# Finding the pressure that gives AlCdS2Cl (P2/m) a desired lattice parameter c

For AlCdS2Cl (P2/m), the pressure is sought at which its lattice parameter c comes to 7.6145 Å, within 0.0070 Å, by means of r2SCAN+D3(BJ) calculations performed with GPAW 26.7.0. Calculations are available only at 0, 1.5, 3 and 4.5 GPa, so the answer can be given only in terms of these settings.

Starting at 1.5 GPa, the first run returns 7.7031 Å. The value obtained so far is too high, and since pressure usually shortens the lattice parameters, the next run was placed at 3 GPa, which gave 7.6593 Å. A straight line through the last two runs reaches the target at about 4.5 GPa. The nearest available setting is 4.5 GPa, which gives 7.6192 Å. This lies within the tolerance of the target, and the search therefore ends here.

The complete sequence of runs set out above is given in the table below, from the first calculation to the last.

```json
[
  {"pressure (GPa)": 1.5, "c (Å)": 7.7031},
  {"pressure (GPa)": 3, "c (Å)": 7.6593},
  {"pressure (GPa)": 4.5, "c (Å)": 7.6192}
]
```